Finding the strain along [100] under uniaxial stress that gives AlIn3As4 (Cm) the wanted mean nearest-neighbour distance

At which strain along [100] under uniaxial stress does the mean nearest-neighbour distance of AlIn3As4 (Cm) reach 2.587 Å, within 0.001 Å? I ran PBE calculations in GPAW 26.7.0 to find out. For this check, the available settings are -2, -1, 0, +1 and +2 %, so the answer has to come from one of those.

Starting at 0 % gives 2.575 Å. Stretching a crystal usually moves its atoms apart. Given that the value is too low, +1 % is the sensible next setting, and it gives 2.581 Å. Drawing a straight line through the last two results puts the target near +2.0 %. I ran the nearest setting, +2 %, and got 2.587 Å. That is within the tolerance, so the search stops here.